### A target density among crystals of space group P-6m2

This search looks for a crystal with a density of 8.08 g/cm³, within 0.20 g/cm³, among 10 crystals of space group P-6m2. The density is calculated with LDA in CP2K 2026.2, one candidate at a time. The following table lists the mean atomic mass of the candidates, which is already known.

| candidate | mean atomic mass (u) |
|---|---|
| Mo2SbP | 86.2 |
| Al2SeS | 41.2 |
| YHSe | 56.3 |
| CaGa5 | 64.8 |
| ScIn2BiP2 | 90.9 |
| AlB2As3 | 45.6 |
| Cu3SeS2 | 55.6 |
| Ga5Hg | 91.5 |
| ZnAl2GeO6 | 28.8 |
| Na6SeC | 28.6 |

The choice of candidates is guided by earlier results for crystals of space group P-6m2. In these, the density is mostly higher when the mean atomic mass is higher.

Candidate one is ZnAl2GeO6. It yields 4.77 g/cm³. The value falls short of the target. A crystal with a higher mean atomic mass is chosen next: CaGa5, at 64.8 u. It gives 5.40 g/cm³. The target is higher than this result. The next choice is Ga5Hg, whose mean atomic mass is higher, at 91.5 u. It gives 8.21 g/cm³. This is the crystal the search was looking for. It was found after three runs.